Sought: the share of Re replaced by Os that gives Re (hcp) a volume per atom of 13.898 Å³, within 0.030 Å³. All runs were made with PBEsol in VASP 6.6.1. No settings other than 0, 12.5, 50, 87.5 and 100 % were considered in the calculations.

The search is started at 12.5 %, where 14.464 Å³ is obtained. This is too high, and the direction cannot be told from one run, so a second run is made at 0 %, giving 14.560 Å³.

The last two runs, joined by a straight line, place the target at about 86 %. At 87.5 %, the nearest setting available, 13.974 Å³ is obtained. A straight line through the last two runs reaches the target at about 99 %. The nearest available setting is 100 %, which gives 13.906 Å³. The deviation from the target is within the tolerance. The search was therefore closed.